Finding the pressure that gives HfNb2N3 (P2/m) a desired lattice parameter c

To find out which pressure gives HfNb2N3 (P2/m) a lattice parameter c of 7.6385 Å, within 0.0050 Å, we carry out a series of r2SCAN calculations in VASP. Calculations are available only at the following settings: 0, 5, 10 and 15 GPa.

At 0 GPa, the first run gives 7.6767 Å. With the result too high, we can rely on a simple physical fact: pressure usually shortens the lattice parameters. The setting that this suggests next is 5 GPa, and it gives 7.6377 Å. Since this agrees with 7.6385 Å within the tolerance, the search is complete after two runs. If exactly 7.6385 Å is wanted, interpolation between the runs suggests about 4.90 GPa.